Looking among 15 crystals of four elements for a longitudinal speed of sound of 4.71 km/s within 0.20 km/s. Longitudinal speed of sound is calculated for one candidate at a time, with PBEsol in the unnamed code. The volume per atom of each candidate is known from earlier calculations.

```
candidate           volume per atom (Å³)
AgPdSnSb (P3m1)                    21.41
MgBe4CdTe6 (P3)                    25.59
B3AsPN (P3m1)                      10.36
YSc4InN6 (Pm)                      11.92
TaNbCN (P-6m2)                     10.96
ScAlBi2O6 (R3)                     12.98
Ga3SbAsP (Imm2)                    23.59
Be2SiSnP4 (I-4)                    17.95
MgZnBi4O12 (Pm)                    13.35
In2SiGeO7 (Cm)                     12.45
Y3Sc2InP6 (P3m1)                   20.45
In2Co6CN (Fm-3m)                   10.90
Cd6Te3Se2S (P31m)                  30.44
Mg3Zn2CdTe6 (P31m)                 31.58
In6Sb2AsP3 (P3m1)                  28.79
```

In earlier results for crystals of four elements, the longitudinal speed of sound is mostly lower when the volume per atom is larger. This is used to pick candidates.

Start with Cd6Te3Se2S. Its longitudinal speed of sound is 3.39 km/s. That is too low, so the next candidate has a smaller volume per atom: MgBe4CdTe6, with 25.59 Å³. It gives 4.06 km/s. By a straight line through the last two points, the target lies near 20.88 Å³ in volume per atom. Y3Sc2InP6 (20.45 Å³) is nearest and gives 6.02 km/s. The last two results, joined by a straight line, reach the target at a volume per atom of approximately 23.89 Å³. The next candidate is therefore Ga3SbAsP (23.59 Å³), giving 4.84 km/s. This crystal meets the target of 4.71 km/s within tolerance. Search ends.